Screening chlorine-doped crystals by substitution energy

Which of 10 chlorine-doped crystals has a substitution energy of −0.322 eV, within 0.040 eV? We calculate the substitution energy for one candidate at a time with rev-vdW-DF2 in CP2K. Each candidate's distance to the site's neighbours, taken from earlier calculations:

| candidate | crystal structure | defect | mean distance to neighbours (Å) |
|---|---|---|---|
| Hf2TeSe3 | P3m1 | Cl-doped, cell of 24 atoms | 2.761 |
| TaMoSe2S2 | R3m | Cl-doped, cell of 24 atoms | 2.508 |
| Sn3PbTe4 | Cmmm | Cl-doped, cell of 32 atoms | 3.252 |
| ZrHfS4 | P2/m | Cl-doped, +2% biaxial strain in the (100) plane, cell of 24 atoms | 2.734 |
| TaWSe2S2 | P3m1 | Cl-doped, cell of 24 atoms | 2.514 |
| Pt3Se4S2 | P3m1 | Cl-doped, cell of 36 atoms | 2.611 |
| RuBr3 | P6_3/mcm | Cl-doped, cell of 24 atoms | 2.387 |
| TaSn2Se4S2 | P3m1 | Cl-doped, cell of 36 atoms | 2.833 |
| PtTeS | P-3m1 | Cl-doped, cell of 24 atoms | 2.620 |
| Pb3SeS2 | I4/mmm | Cl-doped, cell of 30 atoms | 3.191 |

Earlier results for chlorine-doped crystals link the two properties: a larger distance to the site's neighbours usually means a lower substitution energy. We use this to choose.

1. Cl-doped Pt3Se4S2 is tried first. Its substitution energy is 0.420 eV.
2. That is too high. So we take a crystal with a larger distance to the site's neighbours: Cl-doped Pb3SeS2, at 3.191 Å. It gives −0.304 eV.

This is the crystal we looked for.